At which biaxial strain in the plane normal to [001] does the shortest interatomic distance of HfS2 (CdI2 type) equal 2.519 Å, within 0.002 Å? The question is answered by PBE+D3(BJ) calculations in the unnamed plane-wave code. The setting can take only the values -3, -2.5, -2, -0.5, 0, +0.5, +1, +1.5, +2, +2.5 and +3 %, and no others are available for calculation.

The initial run is made at 0 % and gives 2.541 Å. At this stage the result was too high. It is known that stretching a crystal usually moves its atoms apart. Accordingly, the search moved to -0.5 %, where the calculated value was 2.537 Å. The change was in the right direction but insufficient. Continuing to -2 % gives 2.525 Å. Since the last step moved toward the target without reaching it, the setting is taken further, to -2.5 %, giving 2.522 Å. A linear estimate from the last two runs places the target near -3.00 %. The closest available setting is -3 %, which gives 2.518 Å. As this is within the tolerance of the target value, no further runs were made. The search required five runs.